## Finding a crystal with a given band gap among crystals that contain selenium

Here we search for a band gap of 1.064 eV, within 0.090 eV, among 12 crystals that contain selenium. Candidates are calculated one at a time with HSE06 in VASP 6.6.1. The crystal structures had been relaxed with PBE before these calculations. We already know the mean atomic mass of all candidates. They are listed below.

| candidate | structure | mean atomic mass (u) |
|---|---|---|
| GeSnSb2TeSe4 | Cm | 97.6 |
| AlCo4CuSe8 | F-43m | 68.4 |
| In2Cu2Se3S | C2 | 78.2 |
| MgZn2Cd3Se2S4 | P3m1 | 64.9 |
| RuSnSe4 | Cmmm | 89.3 |
| CsReSe4 | I4_1/amd | 105.8 |
| Zn5TeSe2S2 | I-4m2 | 67.7 |
| NaTiCu3Se4 | P-43m | 64.2 |
| Y4TeSeO4 | Cmmm | 62.6 |
| ZnPbTeSe | P3m1 | 119.8 |
| ZnCd2HgTe2Se2 | Pm | 113.0 |
| ZnCdSe2 | P3m1 | 83.9 |

We pick candidates with one trend in mind. In earlier results for crystals that contain selenium, a higher mean atomic mass mostly came with a smaller band gap. Our first run is for Zn5TeSe2S2, which gives 2.040 eV. That is too high, so the next candidate should have a higher mean atomic mass: RuSnSe4, with 89.3 u. It gives 0.000 eV. A linear estimate gives a mean atomic mass of about 78.0 u for the target. The nearest remaining candidate is In2Cu2Se3S (78.2 u), which gives 0.794 eV. A straight line through the last two results puts the target at a mean atomic mass of about 74.4 u. Of the remaining candidates, AlCo4CuSe8 (68.4 u) comes nearest, and it gives 1.120 eV. We are within the tolerance now, so the search stops here with this crystal after four runs.